Task: find the biaxial strain in the (0001) plane at which the band gap of SiO2 (P3_121) reaches 5.60 eV, within 0.01 eV. We answer this with PBEsol calculations in VASP. Only the settings -1, 0, +1 and +2 % can be used for the runs.

At 0 %, the first run gives 5.70 eV. The value is too high. We do not yet know the direction. A second run at +2 % gives 5.60 eV. That meets the target of 5.60 eV. No more runs are needed.